The question is which strain along [100] under uniaxial stress brings the minimum direct gap of Si3Ge3N8 (C2) to 4.20 eV, within 0.01 eV. Calculations with HSE06@PBE in GPAW 26.7.0 answer it. The structures were relaxed beforehand with PBE. The set of possible settings is limited to 0, +1.2, +2.4 and +3.6 %.

The first run, at 0 %, gives 4.35 eV. The first setting lay at the edge of the range. The resulting value was too high. The search could only continue in one direction. It continued with +2.4 %. The value there is 4.20 eV. This is within the tolerance. The search ends.